## Effective hole mass of crystals of space group I-4: locating a target value

Among 13 crystals of space group I-4, we look for one with an effective hole mass of 0.55 mₑ, to within 0.07 mₑ. Candidates are calculated one after another with r2SCAN in VASP 6.6.1. The geometries come from an earlier relaxation with PBEsol.

From earlier calculations, the band gap of every candidate is known. The values are:

| candidate | band gap (eV) |
|---|---|
| BaSrWMoO8 | 4.4 |
| ZnAlGaSe4 | 2.5 |
| CaZrHfPbO6 | 3.9 |
| BaZrHfPbO6 | 3.9 |
| Si4SnC5 | 2.0 |
| CaMo2PbO8 | 2.9 |
| ZrHfSi2O8 | 4.9 |
| Zr2HfSiO8 | 4.7 |
| ZrHfTi2O8 | 3.6 |
| MgCd2HgTe4 | 1.2 |
| ZrHf2TiS8 | 0.9 |
| BPSe4 | 1.3 |
| MgGa2GeN4 | 2.5 |

The choice is guided by earlier results for crystals of space group I-4: in these, a larger band gap mostly comes with a larger effective hole mass.

The first candidate is CaMo2PbO8. Its effective hole mass comes out at 1.80 mₑ. The value is above the target. The next candidate, ZrHf2TiS8, has a smaller band gap of 0.9 eV and yields 0.56 mₑ. This is the crystal that was looked for. The search took two runs.